The goal is a band gap of 1.134 eV, within 0.090 eV. The candidates are 8 crystals that contain aluminium. We compute them one by one using HSE03 in VASP. The geometries were fixed in advance. They had been relaxed with PBEsol.

Before any run, we have the mean atomic mass of each candidate. It is listed below.

| candidate | mean atomic mass (u) |
|---|---|
| TiAlIrRu (P4mm) | 92 |
| AlB2AsP2 (Imm2) | 31 |
| YAl2InN4 (P3m1) | 39 |
| AlInSbAs (P3m1) | 85 |
| InAlN2 (Pmn2_1) | 42 |
| AlGaInBiSb4 (I-4) | 113 |
| ScAl3O6 (R3) | 22 |
| AlBAs2 (P-4m2) | 47 |

Here is a rule of thumb for crystals that contain aluminium. When the mean atomic mass is higher, the band gap is mostly smaller. Earlier results support this, and we use it to choose.

1. We start with YAl2InN4. The result is 2.207 eV.
2. The value is above the target. Next comes a crystal with a higher mean atomic mass: AlBAs2, at 47 u. Its result is 1.173 eV.

This is close enough. AlBAs2 comes out at 1.173 eV. In total we needed two runs.